Matching a wanted mean nearest-neighbour distance among crystals of space group I-4m2

To find which of 13 crystals of space group I-4m2 reaches a mean nearest-neighbour distance of 3.03 Å, to within 0.04 Å, the candidates go through PET-OMat-S calculations in UPET one at a time.

The mean atomic masses of all candidates are known from the start:

```
candidate,mean atomic mass (u)
ScGeBiTe4,120
Zn2CdSe2S,72
LaTa2AgO7,66
GeSb2Te4,118
Li2MnFeO4,24
Ga3P2N,48
LiLaSb2O7,46
CsFeMoP2,69
CeFeCoGe2,80
Ti2Mo2CN,52
NbSi2BiO8,41
GaIn2As2P,80
Al3Sb2P,59
```

A pattern from earlier results for crystals of space group I-4m2 helps here: those whose mean atomic mass is higher mostly have a mean nearest-neighbour distance that is larger. The search starts with Ga3P2N, whose mean nearest-neighbour distance turns out to be 2.21 Å. The result lies below the target. We move to a crystal with a higher mean atomic mass, GeSb2Te4 (118 u), and get 3.02 Å. This is the crystal the search was looking for, found after two runs.